We determine, through calculations with PW91 in Quantum ESPRESSO, the strain along [010] under uniaxial stress at which the transverse strain of Pb2SeS (Pmm2) equals -0.194 % within 0.040 %. Only the settings -3, -1.5, +1.5 and +3 % were available for the calculations, and any answer must be drawn from them.

We begin at +3 %, which yields -0.367 %.

The value so far was too low. Because a crystal that is stretched in one direction usually shrinks across it, the next run used +1.5 %, which gave -0.205 %.

This meets the target of -0.194 % within the tolerance, and the search stops.